The question is which of 12 crystals of space group Pmc2_1 has a density of 8.77 g/cm³. A tolerance of 0.20 g/cm³ is allowed. Each candidate is calculated one at a time with SevenNet-0 in SevenNet. For every candidate, the mean atomic mass is already known. It is listed below.

```
candidate  mean atomic mass (u)
CoNiSiGe                     55
HfVCo2Si2                    67
NbWSi2                       83
Pt4Si3Ge                    117
GaAlSb2                      85
VCo2NiSi2                    47
HfWSi2                      105
TiWSi2                       72
Rh2SiGe                      77
ZnCdO2                       52
MnCoB2                       34
PdPtSiGe                    101
```

We limit the rule to crystals of space group Pmc2_1. For these, earlier results show that a higher mean atomic mass mostly means a higher density. The next candidate is chosen accordingly.

1. We start with NbWSi2. The result is 9.19 g/cm³.
2. The value is too high. We choose Rh2SiGe, whose mean atomic mass is lower, at 77 u. It returns 8.65 g/cm³.

This crystal fits. The search is complete after two runs.